## Selection of a crystal by minimum direct gap from crystals of two elements

Which of 10 crystals of two elements has a minimum direct gap of 1.75 eV, within 0.07 eV? We calculated the minimum direct gap with LDA in PySCF 2.15.1, one candidate at a time. These calculations were performed on structures relaxed earlier with HSE06+D3. The mean atomic mass of each candidate is already known and is listed below.

```json
[
  {"candidate": "SbS2", "structure": "C2/m", "mean atomic mass (u)": 62},
  {"candidate": "Te2C", "structure": "rutile", "mean atomic mass (u)": 89},
  {"candidate": "SnS2", "structure": "CdI2 type", "mean atomic mass (u)": 61},
  {"candidate": "InSe", "structure": "P6_3/mmc", "mean atomic mass (u)": 97},
  {"candidate": "AuCl3", "structure": "P2_1/c", "mean atomic mass (u)": 76},
  {"candidate": "SnS2", "structure": "R-3m", "mean atomic mass (u)": 61},
  {"candidate": "Se2C", "structure": "rutile", "mean atomic mass (u)": 57},
  {"candidate": "HgCl2", "structure": "CdI2 type", "mean atomic mass (u)": 90},
  {"candidate": "Bi2Te3", "structure": "R3m", "mean atomic mass (u)": 160},
  {"candidate": "HfS3", "structure": "P2_1/m", "mean atomic mass (u)": 69}
]
```

For crystals of two elements, earlier results indicate that the minimum direct gap is mostly smaller where the mean atomic mass is higher. The search made use of this relation.

The search started with SbS2, whose minimum direct gap comes out as 0.66 eV. With the value below the target, the search moved to Se2C, a crystal with a lower mean atomic mass (57 u), which gives 2.37 eV. To lower the result, we selected a crystal with a higher mean atomic mass: SnS2 (CdI2 type), at 61 u. Its calculation yields 1.78 eV. The result lies within the tolerance, and this crystal is therefore the one sought.